We looked for the biaxial strain in the (001) plane at which the minimum direct gap of SiO2 (rutile) comes to 5.127 eV, give or take 0.010 eV. All runs were done with PBE+D3(BJ) in CP2K. All geometries were relaxed with PBE first, and the values here were calculated on those. Keep in mind that results exist only at -1.5, -1, -0.5 and 0 %.

Starting at 0 %, we get 4.888 eV. At the end of the range, the first run gave a value that is too low. That leaves settings on one side only. Next is -0.5 %, which gives 4.964 eV. Going by a straight line through the last two runs, the target should be at about -1.57 %. Running at the nearest setting, -1.5 %, gives 5.126 eV. It is within the tolerance, so the search is done after three runs.